The aim was to find, among 12 films with (11-20) faces, a crystal whose ionisation energy equals 4.67 eV to within 0.10 eV. Each candidate was calculated in turn using PBE in SIESTA 5.4.2. The band gap of each candidate, as obtained in earlier calculations, appears in the table below.

```
candidate          crystal structure    film  band gap (eV)
AlB2P3(11-20)                   P3m1   3.4 Å          1.513
Al3GaSb4(11-20)                  R3m   8.8 Å          0.795
LaYO3(11-20)                    P3m1   7.6 Å          3.312
InN(11-20)                  wurtzite   9.0 Å          0.482
Al5As2P3(11-20)                  R3m   4.0 Å          2.188
Sr2PH(11-20)                    P3m1   6.6 Å          1.215
KCrS2(11-20)                    R-3m   7.2 Å          0.175
MgSiO3(11-20)                    R-3   7.2 Å          3.322
Si2GeC(11-20)                   P3m1   7.1 Å          0.359
GaIn3As4(11-20)                  R3m  10.8 Å          0.731
ZnSiN2(11-20)                   P3m1   7.7 Å          1.127
Al3Ga2AsP4(11-20)                R3m   7.9 Å          1.267
```

Earlier data for films with (11-20) faces suggest that the band gap and the ionisation energy vary together: where the band gap is larger, the ionisation energy is mostly higher as well. The choice of candidates followed this pattern. The first candidate, AlB2P3(11-20), gave an ionisation energy of 5.47 eV. To lower the value, a candidate with a smaller band gap was selected. GaIn3As4(11-20), with 0.731 eV, gave 4.83 eV. Linear estimation from the two most recent results points to a band gap of about 0.535 eV. Among the remaining crystals, InN(11-20), with 0.482 eV, is closest and gave 5.35 eV. InN(11-20) did not follow the expected trend and moved the result away from the target. Since the band gap evidently does not account for everything, further candidates were calculated. With the result above the target, the search moved to KCrS2(11-20), whose band gap is smaller at 0.175 eV, and obtained 3.11 eV. Fitting a straight line to the last two results suggests a band gap of roughly 0.389 eV. Si2GeC(11-20), at 0.359 eV, is the closest of the candidates left and gave 4.62 eV. This crystal thus satisfies the target of 4.67 eV and concludes the search.